Finding the biaxial strain in the (001) plane that gives GeC (rock salt) its wanted strain normal to the plane

For GeC (rock salt), we search for the biaxial strain in the (001) plane that brings the strain normal to the plane to 1.103 %, within 0.200 %. Each run uses GFN1-xTB in tblite. Only the settings -3, -1.5, +1.5 and +3 % are available for a run, and the search stays within them.

The first run, at +3 %, gives −1.839 %. The current result is too low. Since a crystal that is stretched in a plane usually gets thinner across it, the next run moves to +1.5 %, which gives −1.076 %. From a straight line through the last two points, the target lies at about −2.8 %. The nearest setting, −3 %, gives 2.445 %. The last two runs, joined by a straight line, point to about −1.3 %. At −1.5 %, the nearest available setting, we find 1.169 %. This meets the target of 1.103 % within the tolerance, after four runs in total.